Calculations with PBE in GPAW were used to locate the share of C replaced by Ge at which the mean nearest-neighbour distance of C (diamond) came to 1.64 Å, within 0.04 Å. Only the settings 0, 12.5, 50, 87.5 and 100 % were available for the calculations.

We started at 87.5 % and obtained 2.26 Å. The value so far was too high, so a second calculation was performed at 100 % to determine the direction. This gave 2.50 Å.

A straight line through the last two runs reached the target at about 55 %. The nearest available setting, 50 %, gave 2.00 Å. A linear estimate from the last two runs placed the target near 14 %. The run at 12.5 %, the closest available setting, yielded 1.66 Å. The result was accordingly accepted as matching the target of 1.64 Å, and the search was stopped.